The search covers 11 crystals of space group C2/m, with the goal of a minimum direct gap of 0.4 eV to within 0.1 eV. Candidates are calculated one by one with PBEsol as implemented in the unnamed plane-wave code.

Earlier calculations give the formation energy of each candidate, as listed in the following table.

\begin{tabular}{lr}
\hline
candidate & formation energy (eV/atom) \\
\hline
Sc3Al2GaN6 & -1.37 \\
LuCN & -0.57 \\
ScAl2Cu3O6 & -2.18 \\
Zn2Sn5O7 & -1.12 \\
BaW2O6 & -2.42 \\
Y2InCu3O6 & -1.97 \\
ScIn2Cu3O6 & -1.55 \\
Pb7Te2S5 & -0.48 \\
ScGa2Cu3O6 & -1.70 \\
Sc4GaN5 & -1.65 \\
Y2Si2O7 & -3.31 \\
\hline
\end{tabular}

Earlier results for crystals of space group C2/m indicate that the formation energy and the minimum direct gap mostly move in opposite directions. Candidates with a higher formation energy are therefore expected to have a smaller minimum direct gap.

The calculation for Pb7Te2S5, the first candidate, gives 0.2 eV.

The result lies below the target, so the search turns to Zn2Sn5O7, whose formation energy of −1.12 eV/atom is lower. Its calculated value is 0.4 eV.

This crystal meets the target of 0.4 eV within the tolerance, and the search ends after two runs.